We searched 10 crystals of space group R3m for a bulk modulus of 140.3 GPa (tolerance 4.0 GPa), calculating one candidate after another with PBE in VASP.

From earlier calculations, the candidates have the following mean nearest-neighbour distances:

| candidate | mean nearest-neighbour distance (Å) |
|---|---|
| Zn2TeSe | 2.5340 |
| Sb3As5 | 2.6522 |
| LiYTe2 | 2.8621 |
| Zr2NiPtSn2 | 2.6818 |
| Ti2AlNi2P | 2.3919 |
| Li2AlGaGe2 | 2.5994 |
| Cd2TeSe | 2.7317 |
| AlIn4As5 | 2.6141 |
| MgPbTeSe | 2.9518 |
| Al2SbAs | 2.5421 |

Earlier results for crystals of space group R3m suggest that the bulk modulus is mostly lower where the mean nearest-neighbour distance is larger, and the search uses this as a guide.

Starting with Zr2NiPtSn2, we obtain 127.8 GPa.

Below the target, hence a smaller mean nearest-neighbour distance: AlIn4As5, with 2.6141 Å, gives 51.4 GPa.

The rule of thumb fails for AlIn4As5, whose result moved away from the target. Clearly the mean nearest-neighbour distance is not the whole story, and the search continues. Since the value falls short, we chose Ti2AlNi2P, with a smaller mean nearest-neighbour distance of 2.3919 Å, and obtained 142.6 GPa.

This is the crystal sought, so the search ends here.